**On the strain along [010] under uniaxial stress required for a given volume per atom of Al2AsP (Pmn2_1)**

At what strain along [010] under uniaxial stress does the volume per atom of Al2AsP (Pmn2_1) reach 21.505 Å³, to within 0.030 Å³? This question is addressed here by calculations with PBEsol in VASP. The set of settings at which calculations were possible is limited to -2.4, -1.2, 0, +1.2 and +2.4 %.

Calculated at 0 %, the value is 21.644 Å³. Given that the present result is too high, and given that stretching a crystal usually gives it more volume, the appropriate next setting is -1.2 %. It gives 21.518 Å³. Since this agrees with the target of 21.505 Å³ to within the tolerance, the search concludes after two runs.